Among 12 crystals that contain gold, we look for a maximum zone-centre phonon frequency without LO shift of 141.01 cm⁻¹. Anything within 9.00 cm⁻¹ will do. The maximum zone-centre phonon frequency without LO shift comes from MACE-MPA-0 calculations in MACE 0.3.16, done for one candidate after another.

The mean atomic mass needs no new calculation. Here are the known values for all candidates.

```json
[
  {"candidate": "Fe6AuPt (P4/mmm)", "mean atomic mass (u)": 91},
  {"candidate": "AgAu2Sn (P-6m2)", "mean atomic mass (u)": 155},
  {"candidate": "V6AuSi (Pm-3)", "mean atomic mass (u)": 66},
  {"candidate": "In3CuAu2Sn6 (Cm)", "mean atomic mass (u)": 126},
  {"candidate": "Co2AuSn (P4/mmm)", "mean atomic mass (u)": 108},
  {"candidate": "Mn2Ni4AuPd (Pmmm)", "mean atomic mass (u)": 81},
  {"candidate": "NaAu3Se2 (P-3m1)", "mean atomic mass (u)": 129},
  {"candidate": "AlAuSe2 (I-42d)", "mean atomic mass (u)": 95},
  {"candidate": "Ni2AuSb (Heusler)", "mean atomic mass (u)": 109},
  {"candidate": "AuPd2SnSb (P3m1)", "mean atomic mass (u)": 130},
  {"candidate": "AlAuSe2 (P3m1)", "mean atomic mass (u)": 95},
  {"candidate": "Zr2AuAsO6 (P4/mmm)", "mean atomic mass (u)": 55}
]
```

Among crystals that contain gold, a higher mean atomic mass mostly goes with a lower maximum zone-centre phonon frequency without LO shift. This guides our choice.

We begin with Fe6AuPt. Its calculated maximum zone-centre phonon frequency without LO shift is 208.94 cm⁻¹.

Above the target, so the next candidate should have a higher mean atomic mass. Co2AuSn, at 108 u, gives 192.02 cm⁻¹.

Since the value exceeds the target, the next candidate should have a higher mean atomic mass. This is Ni2AuSb, at 109 u, which yields 137.80 cm⁻¹.

So this is the crystal that matches the target of 141.01 cm⁻¹. The search ends.